For Ba2HN (R-3m), the volume per atom depends on the biaxial strain in the (0001) plane. We look for the setting that gives 23.258 Å³, within 0.030 Å³, using PBEsol in VASP. Runs can only be made at -1, -0.5, 0, +0.5 and +1 %.

The first run, at 0 %, gives 22.988 Å³.

Here the result is too low. Since stretching a crystal usually gives it more volume, we can tell where to look rather than guess. The next run uses +0.5 %, and it yields 23.134 Å³.

A straight line through the last two runs reaches the target at about +0.92 %. The nearest available setting is +1 %, which gives 23.278 Å³.

This is within the tolerance of the target, so the search ends after three runs.